## Matching a required ionisation energy within films that contain nitrogen

I want to find which of the 10 films that contain nitrogen reaches an ionisation energy of 5.599 eV, within 0.080 eV. To answer this I calculate one candidate at a time with PBE in GPAW. The table below lists the band gap of each candidate from earlier calculations.

| candidate | crystal structure | film | band gap (eV) |
|---|---|---|---|
| Al5P4N(100) | Imm2 | 7.5 Å | 1.497 |
| In2AsN(11-20) | P3m1 | 7.9 Å | 0.386 |
| Y2ScInN4(100) | I-4m2 | 9.6 Å | 1.111 |
| B2PN(11-20) | P3m1 | 5.8 Å | 0.859 |
| Cs2SeC2SN2(100) | – | 8 Å, Se at the surface | 3.783 |
| MgSiN2(010) | Pna2_1 | 16.2 Å | 3.027 |
| ScN(110) | rock salt | 9.6 Å | 0.490 |
| AlIn5N6(10-10) | P31m | 5.3 Å | 0.288 |
| Ge15Sb2N18(0001) | – | 8 Å, Sb at the surface | 0.701 |
| Si2CN4(100) | Aea2 | 13.8 Å | 3.754 |

I picked the candidate using earlier results for films that contain nitrogen, where the ionisation energy is mostly higher when the band gap is larger. The first candidate is Ge15Sb2N18(0001), with an ionisation energy of 5.122 eV. That is too low, so the next candidate should have a larger band gap. I chose Al5P4N(100), whose band gap is 1.497 eV. It gives 5.650 eV. This is the crystal I was looking for, so the search ends here.